The question is which strain along [111] under uniaxial stress brings the basal-plane lattice thermal conductivity at 300 K of BP (zinc blende) to 444.7 W/(m K), within 1.0 W/(m K). Calculations with PET-OMAD-S in UPET 0.3.1 answer it. Runs are possible only at -1, -0.5, +0.5 and +1 %.

Starting at -0.5 % yields 455.8 W/(m K). The value exceeds the target. One run cannot show which way to go. A second run at +1 % gives 439.3 W/(m K).

Fitting a straight line to the last two points puts the target at about +0.51 %. The run at +0.5 %, the nearest option, gives 444.5 W/(m K). This meets the target of 444.7 W/(m K) within the tolerance. The search stops after three runs.

For reference, each run from the steps above is listed here in sequence.

```
strain (%)  basal-plane lattice thermal conductivity at 300 K (W/(m K))
-0.5                                                              455.8
1                                                                 439.3
0.5                                                               444.5
```